Tuning the volume per atom of CuCl (zinc blende) by share of Cu replaced by Ag

We search for the share of Cu replaced by Ag that brings the volume per atom of CuCl (zinc blende) to 26.540 Å³ ± 0.400 Å³, using revPBE in SIESTA. No settings other than 0, 25, 50, 75 and 100 % can be run.

We start at 50 % and obtain 24.416 Å³.
With the value too low and only one point so far, the next calculation is placed at 0 %, which yields 20.909 Å³.
A straight line through the last two results puts the target near 80 %. We run the nearest available setting, 75 %, and get 26.491 Å³.
With the result this close to 26.540 Å³, within the tolerance, no further runs are needed. The search took three runs.